We look for a density of states near the Fermi level of 0.423 states/eV per atom, within 0.020 states/eV per atom, among 9 crystals that contain nickel. Each candidate gets its own HSE12s calculation in the unnamed plane-wave code. The volume per atom of every candidate has been calculated before. These values appear in the table.

| candidate | structure | volume per atom (Å³) |
|---|---|---|
| NiAuSn | I4/mmm | 17.2 |
| Zr2Ni | I4/mcm | 18.3 |
| InNiSn | I4/mmm | 19.2 |
| Hf2Ni | I4/mcm | 18.0 |
| Al2NiCu | Heusler | 12.4 |
| Ti2Ni | I4/mcm | 14.6 |
| NiGe | Pnma | 13.1 |
| Al3NiRh2 | P4/mmm | 12.5 |
| Al3NiAg2 | P4/mmm | 14.9 |

Earlier results for crystals that contain nickel show that a larger volume per atom mostly goes with a higher density of states near the Fermi level. This guides the choice among these candidates.

NiGe is calculated first and gives 0.184 states/eV per atom. Below target. We move to a larger volume per atom and calculate NiAuSn, at 17.2 Å³. This gives 0.415 states/eV per atom. This crystal meets the target. No further candidates are needed.